This section seeks the biaxial strain in the (001) plane at which Hf2N2O (C2/m) attains an in-plane stress of 4.40 GPa, to within 0.90 GPa, using r2SCAN as implemented in VASP 6.6.1. Calculations are available only at -2, -1, +1 and +2 %, so the answer can be given only in terms of these settings.

Starting at -1 %, the first run returns -4.54 GPa.

The present value is too low. Given that more stretching needs more tensile stress, the appropriate step is towards +1 %, and the run at that setting returned 4.14 GPa. No further calculation is required, as this result already lies within the tolerance.